From a set of 8 sheets that contain platinum, a crystal with a band gap of 1.7 eV, within 0.1 eV, is to be found. For this, PBE calculations in Quantum ESPRESSO 7.5 are carried out on one candidate after another.

Values of the mean nearest-neighbour distance from earlier calculations are available for all candidates and are collected below.

| candidate | mean nearest-neighbour distance (Å) |
|---|---|
| Pt3SeS5 | 2.414 |
| Pt3TeSe2S3 | 2.480 |
| PtSnSeS3 | 2.456 |
| TiPtSe4 | 2.548 |
| PtO2 | 2.046 |
| ZrPtSe4 | 2.590 |
| TiPtSeS3 | 2.390 |
| HfPtSe4 | 2.584 |

For sheets that contain platinum, the band gap is mostly smaller where the mean nearest-neighbour distance is larger, according to earlier results. This relation informs the selection.

The first calculation concerns ZrPtSe4. Its band gap comes out at 0.2 eV. As the value is too low, a candidate with a smaller mean nearest-neighbour distance is selected, namely PtO2, with 2.046 Å. Its result is 1.7 eV. This lies within the tolerance, and the crystal is accordingly the one being looked for.